The aim is to find the pressure that gives SiC (wurtzite) a minimum direct gap of 4.98 eV, within 0.03 eV. This is worked out with a series of calculations using r2SCAN in the unnamed plane-wave code. Runs are possible at -2, -1, 0, 3, 7, 15, 30, 50 and 75 GPa, and at no other settings.

We start at 50 GPa and get 4.84 eV. Since the result falls short and one run says nothing about the direction, we try 15 GPa, which gives 4.61 eV. The last two runs, joined by a straight line, reach the target at roughly 71.3 GPa. So the next run is at 75 GPa, the nearest setting available, giving 4.97 eV. The run at 75 GPa, with 4.97 eV, meets the target, and the search ends after three runs.

All of the runs mentioned so far are collected below, in the order they were done.

| pressure (GPa) | minimum direct gap (eV) |
|---|---|
| 50 | 4.84 |
| 15 | 4.61 |
| 75 | 4.97 |